Searching films that contain silicon for a wanted ionisation energy

Problem: which of 12 films that contain silicon has an ionisation energy of 4.87 eV, within 0.09 eV? The ionisation energy is calculated with r2SCAN in VASP 6.6.1, one candidate at a time. All structures come from an earlier relaxation with PBEsol, a different method.

Known band gaps of the candidates, from earlier calculations, are listed below.

| candidate | crystal structure | film | band gap (eV) |
|---|---|---|---|
| MoSi3C4(11-20) | P3m1 | 6.2 Å | 0.2 |
| Si3N4(0001) | P6_3/m | 7.3 Å | 2.4 |
| SiGeSn2(11-20) | R3m | 4.2 Å, H-capped | 2.0 |
| Si2N2O(010) | Cmc2_1 | 5.5 Å | 3.1 |
| Si2GeSn(11-20) | P3m1 | 4.1 Å, H-capped | 2.8 |
| Si3Ge2Sn(11-20) | P3m1 | 8.1 Å, H-capped | 1.4 |
| TiSiC2(11-20) | P3m1 | 8.1 Å | 1.2 |
| ZrSiO4(100) | I-4m2 | 9.3 Å | 3.3 |
| SiGeN2O(010) | Cm | 8.9 Å | 2.4 |
| SiC3(11-20) | R3m | 5.6 Å | 0.5 |
| Si3SeO5(110) | – | 11 Å, Se at the surface | 3.0 |
| Si2Sn(010) | Imm2 | 18.4 Å, H-capped | 0.7 |

Among films that contain silicon, a larger band gap has mostly gone with a higher ionisation energy in earlier results, so the search uses this as a guide.

The search begins with Si3SeO5(110), which gives 6.78 eV.

That is too high, so a crystal with a smaller band gap comes next: SiC3(11-20), with a band gap of 0.5 eV. It gives 5.19 eV.

The result lies above the target, so MoSi3C4(11-20), whose band gap is smaller at 0.2 eV, is tried. It gives 4.69 eV.

Based on the results so far and the search rule, the band gap of the wanted crystal should lie between 0.2 eV and 0.5 eV. None of the untried candidates has a value there, so the search stops without a result. The closest value, 4.69 eV, belongs to MoSi3C4(11-20).